# Determination of the biaxial strain in the (11-20) plane at which KSrCO3F (P-6m2) attains a prescribed minimum direct gap

For KSrCO3F (P-6m2), the biaxial strain in the (11-20) plane is sought at which the minimum direct gap amounts to 3.92 eV, with a tolerance of 0.01 eV. Calculations with PBE in VASP serve to find it. The settings open to calculation are restricted to 0, +1, +2 and +3 %.

The starting point is 0 %, for which 4.09 eV is found. A value that is too high was obtained in the first run, which used the end point of the range of settings. The remaining settings all lie on one side of it, and +2 % is taken next. It gives 3.98 eV. If the last two runs are joined by a straight line, the target is reached at about +3.1 %. The nearest setting that can be used is +3 %, where the value is 3.92 eV. The deviation from the target of 3.92 eV is within the tolerance, so the search stops here, after three runs in all.

The following table records all of the runs described above, in chronological order.

| strain (%) | minimum direct gap (eV) |
|---|---|
| 0 | 4.09 |
| 2 | 3.98 |
| 3 | 3.92 |